The strain along [100] under uniaxial stress at which the volume per atom of Hf3Nb3C2N4 (C2/m) reaches 11.361 Å³, within 0.005 Å³, was determined from r2SCAN calculations performed with VASP 6.6.1. Runs can be performed only at the settings -1, -0.5, 0, +0.5 and +1 %, and no intermediate values are accessible.

A value of 11.351 Å³ resulted from the initial run at 0 %. The value obtained so far was too low. Since stretching a crystal usually gives it more volume, the search moved to +1 %, which gave 11.402 Å³.

The runs at 0 % and +1 % lie on either side of the target. An intermediate setting, +0.5 %, was therefore used, and 11.377 Å³ was obtained. Although the target of 11.361 Å³ is bracketed by the results for the neighbouring settings 0 % and +0.5 %, both deviate from it by more than the tolerance. The best agreement is found for 0 %, with 11.351 Å³. By linear interpolation, the target would be reached at roughly +0.19 %.